This search asks at which biaxial strain in the (001) plane the volume per atom of HfGeO4 (P-42_1m) reaches 10.72 Å³, within 0.03 Å³. PBEsol calculations in VASP answer it. Runs exist only at the following settings: -1.2, 0, +1.2 and +2.4 %.

The search begins at 0 %, which gives 10.88 Å³. The current value is too high, and stretching a crystal usually gives it more volume. The search therefore continues with -1.2 %, where it finds 10.70 Å³. With this result inside the tolerance, the search is complete. Interpolating the results, we estimate that exactly 10.72 Å³ occurs at about -1.07 %.